Screening crystals that contain lanthanum for a target density of states near the Fermi level

Using PBEsol in Quantum ESPRESSO, we look for a crystal with a density of states near the Fermi level of 1.40 states/eV per atom, within 0.03 states/eV per atom, among 11 crystals that contain lanthanum. The candidates are calculated one by one. The structures used here come from an earlier relaxation with PBE.

Each candidate comes with a known mean atomic mass, shown in this table.

```
candidate   structure  mean atomic mass (u)
LaPd2Si2       I4/mmm                 81.58
La3InB          Pm-3m                108.47
LaCoPO         P4/nmm                 61.20
La2CrO4        I4/mmm                 56.26
LaRhSi3          I4mm                 65.22
LiLaNi          P-62m                 68.18
La2AlCo2As       P4mm                 82.93
La3GaBr3        Pm-3m                103.74
La6SnPb        P4/mmm                144.92
La2TiFeO6      P4/mmm                 47.75
La2Co3           Cmce                 90.92
```

Earlier results for crystals that contain lanthanum show that those with a higher mean atomic mass mostly have a higher density of states near the Fermi level. We use this to guide the choice.

1. The first candidate is La3InB, and its density of states near the Fermi level comes out as 1.01 states/eV per atom.
2. That is too low, so the next candidate should have a higher mean atomic mass: La6SnPb, with 144.92 u. It gives 1.39 states/eV per atom.

The result is within the tolerance, and this crystal is the one the search was after.